Searching among crystals of space group P-4m2 that contain phosphorus for a target lattice parameter a

The target is a lattice parameter a of 3.304 Å, within 0.050 Å, among 12 crystals of space group P-4m2 that contain phosphorus. Calculations with r2SCAN in VASP 6.6.1 were done for one candidate at a time.

The following table lists the known mean atomic mass of each candidate.

```
candidate  mean atomic mass (u)
GaBP2                     35.62
CdGeP2                    61.75
Al4Sb3P                   63.02
B2AsP                     31.88
CdPbP2                    95.39
In2BiP                   117.40
B2PN                      16.65
Ga4SbP2N                  59.58
AlGa2InP4                 50.64
CdSnP2                    73.27
In4Sb3P                  106.94
CdSiP2                    50.61
```

In earlier results for crystals of space group P-4m2 that contain phosphorus, the mean atomic mass and the lattice parameter a mostly rise together, with a higher mean atomic mass going with a larger lattice parameter a, and this guided the choice.

1. First, B2PN was calculated, and the result is 2.902 Å.
2. The result falls short of the target, so GaBP2 was chosen for its higher mean atomic mass (35.62 u). It gives 3.489 Å.
3. The last two results give a linear estimate of about 29.64 u for the mean atomic mass. Among those left, B2AsP comes nearest at 31.88 u, and its result is 3.292 Å.

As this falls within the tolerance, this crystal is the one sought, and no further crystals were examined.